**Screening crystals that contain silicon by minimum direct gap**

Among 13 crystals that contain silicon, I want one whose minimum direct gap is 2.0 eV, within 0.2 eV. I run HSE06 in Quantum ESPRESSO, one candidate after another. All structures had been relaxed with r2SCAN first. The mean atomic mass is known in advance for all candidates:

```json
[
  {"candidate": "SiO2 (P6_222)", "mean atomic mass (u)": 20.0},
  {"candidate": "SiC (P6_3mc)", "mean atomic mass (u)": 20.0},
  {"candidate": "VCoSi (half-Heusler)", "mean atomic mass (u)": 46.0},
  {"candidate": "TiSi2C3 (P3m1)", "mean atomic mass (u)": 23.3},
  {"candidate": "SiO2 (rutile)", "mean atomic mass (u)": 20.0},
  {"candidate": "TiSi2O6 (C2)", "mean atomic mass (u)": 22.2},
  {"candidate": "HfSiO4 (F-43m)", "mean atomic mass (u)": 45.1},
  {"candidate": "Zr3Si3N8 (R3)", "mean atomic mass (u)": 33.6},
  {"candidate": "ZrSi3C4 (Amm2)", "mean atomic mass (u)": 27.9},
  {"candidate": "La3SiI5 (P-1)", "mean atomic mass (u)": 119.9},
  {"candidate": "TiSi3C4 (Amm2)", "mean atomic mass (u)": 22.5},
  {"candidate": "Al2SiO5 (C2/c)", "mean atomic mass (u)": 20.3},
  {"candidate": "Si2N2O (Cmc2_1)", "mean atomic mass (u)": 20.0}
]
```

For crystals that contain silicon, I know from earlier results that the minimum direct gap is mostly smaller when the mean atomic mass is higher. I pick candidates accordingly. I begin with HfSiO4 and get a minimum direct gap of 6.3 eV. The result is above the target, so the next pick has a higher mean atomic mass. That is La3SiI5, with 119.9 u, and it gives 0.9 eV. Below target. The next choice is VCoSi, with a lower mean atomic mass of 46.0 u, giving 1.9 eV. That is the crystal sought. I needed three runs to find it.